Goal: find the strain along [001] under uniaxial stress that gives SrSi2 (I4_1/amd) a transverse strain of -1.066 %, to within 0.100 %. Each run is a CHGNet 0.3.0 calculation in the chgnet package. Calculations exist for -2.4, -1.2, +1.2 and +2.4 % and for no other settings.

Starting at +1.2 % yields -0.533 %. The current value is too high, and a crystal that is stretched in one direction usually shrinks across it. We therefore try +2.4 % and get -1.079 %. This lies within the tolerance of the target. The search took two runs. An interpolation between runs puts exactly -1.066 % at about +2.37 %.